Exercise: at which biaxial strain in the (010) plane does the minimum direct gap of TaNbO5 (Pm) reach 4.143 eV, within 0.020 eV? We answer this with calculations using HSE06@PBE in GPAW 26.7.0. The crystal structures were relaxed beforehand with PBE. A calculation is possible at -1, 0, +1 and +2 %, but at no other setting.

The first run is at 0 %. It gives 4.223 eV. The value is above the target. We do not yet know the direction. A second run at +1 % gives 4.472 eV.

The value moved away from the target. We therefore try -1 % instead. It gives 4.142 eV. The result lies within the tolerance. We are done after three runs. The exact target of 4.143 eV would lie at about -0.99 %, by interpolation between the runs.

For reference, the runs are listed below in the order in which they were made.

```
strain (%)  minimum direct gap (eV)
0                             4.223
1                             4.472
-1                            4.142
```